## The lattice parameter a of SrCaZr2O6 (Imm2) as a function of pressure: locating a target value

We want to find the pressure at which SrCaZr2O6 (Imm2) has a lattice parameter a of 5.668 Å, to within 0.010 Å. The calculations are done with LDA in VASP. No settings other than 0, 5, 10, 15 and 20 GPa can be used for a run.

The first run, at 0 GPa, gives 5.724 Å. Known from physics: pressure usually shortens the lattice parameters. With the current value too high, the search moves to 5 GPa and obtains 5.663 Å.

The result is within the tolerance, which completes the search. In total we made two runs. Between the runs, an interpolation puts the exact target of 5.668 Å near 4.59 GPa.